At which biaxial strain in the (010) plane does the strain normal to the plane of NiPdGe2 (P2_1/m) reach -2.53 %, within 0.50 %? We answer this with calculations using CHGNet 0.3.0 in the chgnet package. The runs are limited to -3, -1.5, +1.5 and +3 %.

We start at -3 %. The result is 5.10 %. The last result was too high. The next step follows from the fact that a crystal that is stretched in a plane usually gets thinner across it. We therefore try +1.5 %. The run gives -2.68 %. The tolerance is met. The search took two runs in total.